A wanted change in volume per atom and where to find it among carbon-doped crystals

In this example we search 9 carbon-doped crystals for a change in volume per atom of 1.011 %, allowing 0.050 %, and we calculate the change in volume per atom of one candidate at a time with PET-OMat-S+D3(BJ) in UPET. Before starting, we list the distance to the site's neighbours of each candidate, which is known from earlier calculations.

```
candidate  crystal structure                     defect  mean distance to neighbours (Å)
Si2N2O                Cmc2_1  C-doped, cell of 40 atoms                             1.76
Si3Ge3N8                 P-6  C-doped, cell of 28 atoms                             1.88
Ga3AlAs4                P3m1  C-doped, cell of 32 atoms                             2.06
Mg3N2               P6_3/mmc  C-doped, cell of 70 atoms                             2.06
BN                  wurtzite  C-doped, cell of 36 atoms                             1.57
GaAlN2                    Cm  C-doped, cell of 24 atoms                             1.94
SiGe3N4O2                 P1  C-doped, cell of 30 atoms                             1.84
As2S3                   C2/m  C-doped, cell of 30 atoms                             2.36
Al2PN                   P3m1  C-doped, cell of 36 atoms                             1.99
```

For carbon-doped crystals, earlier results suggest that the distance to the site's neighbours and the change in volume per atom tend to move in opposite directions: a larger distance to the site's neighbours mostly comes with a smaller change in volume per atom. This helps us choose among the candidates.

The first candidate is C-doped Mg3N2, and the calculation gives a change in volume per atom of 0.652 %.

As the last result is too low, we pick C-doped Al2PN, whose distance to the site's neighbours of 1.99 Å is smaller, and find −0.102 %.

Contrary to the rule of thumb, C-doped Al2PN took us further from the target, which shows that the distance to the site's neighbours does not decide everything. The search goes on. To raise the result, a candidate with a smaller distance to the site's neighbours is selected: C-doped Si3Ge3N8 (1.88 Å), giving 0.995 %.

The result lies close enough to the target of 1.011 %, and this crystal is therefore the one sought.